**Setting the band gap of Ge2Se3S (C2) by strain along [001] under uniaxial stress**

At what strain along [001] under uniaxial stress does the band gap of Ge2Se3S (C2) reach 2.153 eV, within 0.004 eV? Calculations with r2SCAN in the unnamed plane-wave code answer this. The available settings are -1.6, -0.8, 0, +0.8 and +1.6 %. No others can be computed.

The first setting tried is 0 %. It yields 2.118 eV. The result lies below the target. Which way to move is not yet clear, so a second run follows at +1.6 %. It gives 2.162 eV.

The target lies between the results at 0 % and +1.6 %. So we try +0.8 %, between them. It gives 2.142 eV. No setting meets the target of 2.153 eV. The neighbouring settings +0.8 % and +1.6 % bracket it, but neither result is within the tolerance. The closer one is +1.6 %, with 2.162 eV. A straight line between the two results reaches 2.153 eV at about +1.24 %.